Which of 14 crystals of space group R3 has a band gap of 2.468 eV, within 0.100 eV? To answer this, the band gap is computed with PBE, using Quantum ESPRESSO, for one candidate at a time. Before the search, the mean atomic mass of all candidates is known. The values are given below.

| candidate | mean atomic mass (u) |
|---|---|
| NaLiNbSbO6 | 34.1 |
| Al3Ga4InO12 | 33.3 |
| AlGa5N6 | 38.3 |
| LaScBi2O6 | 69.8 |
| AlGa3In4O12 | 44.4 |
| Sc2GaInSe6 | 74.8 |
| Ru8Si7Ge | 67.4 |
| AlFe2BiO6 | 44.4 |
| TiBe2GeO6 | 23.5 |
| LuIn3O6 | 61.5 |
| AlGa2InS6 | 47.4 |
| LuAl6GaO12 | 29.9 |
| Ga3In3WO12 | 48.9 |
| KLi2Ta2Nb2AgO12 | 45.0 |

The choice is guided by earlier results for crystals of space group R3, in which a higher mean atomic mass was mostly accompanied by a smaller band gap. The first candidate is AlGa2InS6, whose band gap comes out as 0.788 eV. Since the result is below the target, a crystal with a lower mean atomic mass is chosen next. This is TiBe2GeO6, whose mean atomic mass is 23.5 u, and its result is 3.085 eV. From the last two results, a linear estimate puts the target at a mean atomic mass of about 29.9 u. The best match among the remaining candidates is LuAl6GaO12, with 29.9 u. It gives 4.643 eV. Contrary to the rule of thumb, LuAl6GaO12 gives a value further from the target. This shows that the mean atomic mass does not decide the outcome alone, and the search goes on. Since the result is above the target, a crystal with a higher mean atomic mass is chosen next. This is KLi2Ta2Nb2AgO12, whose mean atomic mass is 45.0 u, and its result is 2.443 eV. That result is within the tolerance, so this is the crystal that was sought.